Among 8 crystals of space group R3m, I looked for one with a band gap of 1.36 eV, within 0.10 eV. I calculated the band gap with PBEsol+U in VASP 6.6.1, one candidate at a time. The table below lists the mean nearest-neighbour distance of each candidate, taken from earlier calculations.

| candidate | mean nearest-neighbour distance (Å) |
|---|---|
| ZnAl3GaCdO8 | 1.9417 |
| Cd2TeS | 2.6003 |
| ZnAlSeN | 2.0606 |
| ZnCdSeS | 2.4212 |
| ScZnInO4 | 2.0260 |
| ScZnAlO4 | 1.9168 |
| AlCuAsCl | 2.3257 |
| ScZnGaO4 | 1.9528 |

I chose candidates using a trend from earlier results for crystals of space group R3m. Within this group, a larger mean nearest-neighbour distance is mostly accompanied by a smaller band gap. The first candidate was ZnAl3GaCdO8. Its band gap came out as 2.91 eV. To bring the value down, I turned to a crystal with a larger mean nearest-neighbour distance. That was AlCuAsCl, at 2.3257 Å, which gave 1.41 eV. That matches the target of 1.36 eV within the tolerance, which makes this crystal the one sought. The search took two runs.